### Finding the strain along [1-100] under uniaxial stress at which Sb3AsSe3 (R3m) reaches a given density

We want to find the strain along [1-100] under uniaxial stress that brings the density of Sb3AsSe3 (R3m) to 5.706 g/cm³, with a tolerance of 0.007 g/cm³, using LDA calculations in VASP. In this exercise the calculations can be carried out only at the settings -2.4, -1.2, 0, +1.2 and +2.4 %, so the answer must be chosen from among these values.

We begin at 0 % and obtain 5.779 g/cm³. At this stage the value is too high. It is known that stretching a crystal usually lowers its density, and so the setting +1.2 % should bring the value closer to the target. The run gives 5.742 g/cm³. A straight line through the last two runs reaches the target at about +2.4 %. The nearest available setting is +2.4 %, and it gives 5.702 g/cm³. That is close enough to 5.706 g/cm³ to meet the tolerance, and the search is therefore finished.